## Finding the biaxial strain in the (001) plane that gives Y2SiGeO7 (Pm) a chosen in-plane stress

To find where the in-plane stress of Y2SiGeO7 (Pm) equals 2.0 GPa within 0.4 GPa, we vary the biaxial strain in the (001) plane and calculate each setting with MACE-MPA-0 in MACE. We compute this quantity only at -2, -1, +1 and +2 %.

A first calculation at +2 % gives 3.7 GPa. With the current value too high, we turn to -1 %, because more stretching needs more tensile stress. This run yields -2.0 GPa.

The straight line through the two most recent points crosses the target at roughly +1.1 %. Running at +1 %, as close as the settings allow, gives 1.9 GPa. This result lies within the tolerance, and the search ends.